Matching a required band gap within crystals that contain sulfur

Among 14 crystals that contain sulfur, a band gap of 1.117 eV, within 0.090 eV, is sought. Each candidate is calculated in turn with GLLB-SC in GPAW 26.7.0. Geometries come from a prior relaxation with r2SCAN. Known mean atomic mass of the candidates:

| candidate | structure | mean atomic mass (u) |
|---|---|---|
| TiSnS4 | I-4 | 49.14 |
| HfSiS4 | I4_1/amd | 55.80 |
| Ga2HgS4 | Aem2 | 66.90 |
| Pb2SeS | Pmm2 | 131.36 |
| Ge2Sn6Te2Se5S | Pm | 96.23 |
| Zn4Te2SeS | P-42m | 78.47 |
| Zn6Te3Se2S | P3m1 | 80.42 |
| Zn5HgS6 | P3m1 | 59.99 |
| Zn3CdSeS3 | P3m1 | 60.46 |
| Mg3Zn3SeS5 | P3m1 | 42.36 |
| Mg2TeS | P4/mmm | 52.07 |
| Mg6Se5S | Cm | 47.73 |
| ZnHgS2 | P6_3mc | 82.52 |
| MgPbSeS | Pmm2 | 85.63 |

The choice is guided by earlier results for crystals that contain sulfur: a higher mean atomic mass usually comes with a smaller band gap. The first candidate is ZnHgS2, with a band gap of 1.237 eV. Too high. Next is a crystal with a higher mean atomic mass: MgPbSeS, at 85.63 u. It gives 1.720 eV. MgPbSeS gives a result further from the target, contrary to the rule of thumb. So more than mean atomic mass matters. With the result above the target, we turn to a higher mean atomic mass. The candidate Ge2Sn6Te2Se5S has a mean atomic mass of 96.23 u and gives 1.252 eV. This is too high, so the next candidate has a higher mean atomic mass: Pb2SeS, with 131.36 u. It gives 1.090 eV. This meets the target within the tolerance, so the search ends here with this crystal.